### Target Young's modulus within crystals of space group Pmn2_1: candidate search

Which of 11 crystals of space group Pmn2_1 has a Young's modulus of 86 GPa, within 7 GPa? Candidates are calculated one after another with PET-OMAD-S in UPET.

Earlier calculations give the following values of volume per atom for the candidates.

```
candidate   volume per atom (Å³)
HfPtSi2                    15.21
BaSrCa2Sn2                 35.10
Lu2Ru2SiGe                 17.10
CuAgAs2S2                  20.72
PdPtSi2                    14.70
PdPtSiGe                   15.32
Al2AsP                     21.62
ZrHfSi2                    17.00
TiPdSi2                    14.07
AlGa2SbAs2                 24.60
TiMoN                      11.73
```

In choosing among the candidates, use is made of the observation that, for crystals of space group Pmn2_1, a larger volume per atom mostly goes with a lower Young's modulus.

The search starts with Lu2Ru2SiGe, for which 155 GPa is obtained.

This is too high, so a crystal with a larger volume per atom is taken next: Al2AsP, with 21.62 Å³. It gives 99 GPa.

The linear estimate based on the last two results is a volume per atom of 22.67 Å³. AlGa2SbAs2, with 24.60 Å³, is the closest candidate left, and 88 GPa is obtained.

This crystal is therefore the one that was sought, and the search ends.